**Identifying one of the crystals of the CsCl type with a specified phonon-limited resistivity at 300 K**

Target for this search: a phonon-limited resistivity at 300 K of 4.5 μΩ cm, within 0.9 μΩ cm, among 10 crystals of the CsCl type. The candidates are calculated one by one with r2SCAN in the unnamed code.

From previous calculations, the following values of the Fermi velocity are known for the candidates.

```
candidate  mean Fermi velocity (×10⁵ m/s)
TaV                                 4.411
CaLi                                6.152
YAu                                 6.874
NbW                                 7.951
LiZr                                3.327
VW                                  5.782
LiPd                                8.300
TaW                                 6.949
NaSr                                6.681
TaNb                                5.561
```

Previous results for crystals of the CsCl type point to an opposing tendency, namely that a higher Fermi velocity mostly accompanies a lower phonon-limited resistivity at 300 K. This informs the choice. The search began with YAu. Its phonon-limited resistivity at 300 K came out as 26.1 μΩ cm. Too high. Following the rule of thumb, NbW was chosen next for its higher Fermi velocity of 7.951 ×10⁵ m/s, and it gave 4.7 μΩ cm. This identifies the crystal in question, and no further candidates were examined.